Goal: find a crystal among 8 crystals of space group R-3m with a band gap of 4.2 eV ± 0.1 eV. Each candidate gets its own BLYP+D3(BJ) run in SIESTA 5.4.2. From earlier calculations, the mean nearest-neighbour distance of each candidate is already known:

```
candidate  mean nearest-neighbour distance (Å)
KN3                                      1.613
NaN3                                     1.527
Sr2PI                                    3.119
Mg2PI                                    2.721
Ca2PI                                    2.938
Ba2PI                                    3.310
MgCl2                                    2.518
LiN3                                     1.461
```

The choice leans on earlier results for crystals of space group R-3m, where a larger mean nearest-neighbour distance has mostly meant a smaller band gap.

I started with Ca2PI, which gives a band gap of 1.7 eV. Too low. Going to a smaller mean nearest-neighbour distance, I picked KN3 (1.613 Å), which gives 4.2 eV. This result fits, so this crystal is the answer and the search ends.